At what share of Si replaced by Sn does SiO2 (P6_322) reach a volume per atom of 20.049 Å³, within 0.400 Å³? I addressed this with a series of SevenNet-0 calculations in SevenNet. Calculations can be carried out only at the following settings: 0, 25, 50, 75 and 100 %.

The first run, at 100 %, gave 24.607 Å³. Starting from an extreme setting gave a value that was too high. With every remaining setting on one side, 50 % was tried next, and the result was 20.120 Å³. The result agrees with the target within the tolerance, and the search was complete after two runs.